The aim is to find the biaxial strain in the (0001) plane at which MgZn2SeS2 (P3m1) has a strain normal to the plane of 0.890 % (tolerance 0.200 %). Calculations were run with PBE in VASP 6.6.1. The available settings are limited to -3, -1.5, +1.5 and +3 %.

A first calculation at +3 % returns -1.881 %. The value so far is too low. Since a crystal that is stretched in a plane usually gets thinner across it, the next run used -1.5 %, which gave 1.012 %. The result falls within the tolerance, which completes the search. By interpolation, the value of exactly 0.890 % corresponds to roughly -1.31 %.